## A target surface energy among films with (110) faces

This search goes through 11 films with (110) faces for a surface energy of 2.478 J/m², within 0.100 J/m². r2SCAN calculations in VASP treat one candidate at a time.

Each candidate's mean nearest-neighbour distance is already known from earlier calculations, as listed below.

```
candidate        crystal structure    film  mean nearest-neighbour distance (Å)
WSnTe4(110)                   Imma  11.1 Å                                2.708
BAs(110)               zinc blende   5.1 Å                                2.043
TiMoN(110)                  I4_1md   5.9 Å                                1.976
Th(110)                        fcc  10.5 Å                                3.485
Ra(110)                        bcc  10.7 Å                                4.496
TaTe4(110)                  P4/mcc  18.4 Å                                2.855
AlN(110)               zinc blende  15.5 Å                                1.861
MgPb2Te2Se(110)               I4mm  12.6 Å                                2.864
Cr2In(110)                  I4/mmm   4.3 Å                                2.271
TiAu4(110)                    I4/m   9.1 Å                                2.775
Cs2IBr(110)                 P4/mmm  15.5 Å                                3.776
```

For films with (110) faces, earlier results link a larger mean nearest-neighbour distance to a lower surface energy in most cases, which helps pick the next candidate. Starting with MgPb2Te2Se(110) gives 0.169 J/m². That is too low, so the next candidate has a smaller mean nearest-neighbour distance: AlN(110), at 1.861 Å. It gives 2.545 J/m². A match. Search finished after two runs.